Screening crystals of space group I4/mmm for a target electronic permittivity

The aim is to find which of 12 crystals of space group I4/mmm has an electronic permittivity of 4.10, within 0.10. The electronic permittivity is calculated with PBEsol in the unnamed code, one candidate at a time. For each candidate, the minimum direct gap has been computed before. The following table lists these values.

<table>
<tr><th>candidate</th><th>minimum direct gap (eV)</th></tr>
<tr><td>Li3SbO4</td><td>2.408</td></tr>
<tr><td>K2Na3Cl5</td><td>4.815</td></tr>
<tr><td>Ba2PbO4</td><td>1.862</td></tr>
<tr><td>K2Na3I5</td><td>3.534</td></tr>
<tr><td>K2Na3F5</td><td>5.828</td></tr>
<tr><td>Ta2O5</td><td>1.638</td></tr>
<tr><td>Na5BrCl4</td><td>4.635</td></tr>
<tr><td>PaNa3F8</td><td>4.483</td></tr>
<tr><td>Th2TeN2</td><td>1.511</td></tr>
<tr><td>Ag5BrCl4</td><td>2.181</td></tr>
<tr><td>SrO2</td><td>2.752</td></tr>
<tr><td>K2Na3Br5</td><td>3.993</td></tr>
</table>

Earlier results for crystals of space group I4/mmm show that those with a larger minimum direct gap mostly have a lower electronic permittivity. This trend guides the choice of the next candidate.

The first calculation, for Ba2PbO4, yields an electronic permittivity of 5.14. As the result exceeds the target, we turn to a crystal with a larger minimum direct gap, namely Li3SbO4 (2.408 eV), which yields 4.11. This crystal is therefore the one that was looked for, and the search ends here.